Question: what strain along [1-100] under uniaxial stress gives NiPtTe2 (P-3m1) a uniaxial stress of -0.507 GPa, within 0.090 GPa? Runs at several settings with PBE in VASP 6.6.1 answer it. The calculations are limited to -1.5, -0.75, +0.75 and +1.5 %, and no other settings are possible.

A first calculation at -1.5 % gives -0.965 GPa.

So far the result is too low. From physics we know that more stretching needs more tensile stress. Following that, the next run is at -0.75 %, which gives -0.464 GPa.

That is close enough to the target -0.507 GPa, and the search ends after two runs.

If the runs are interpolated, the value -0.507 GPa is reached at roughly -0.814 %.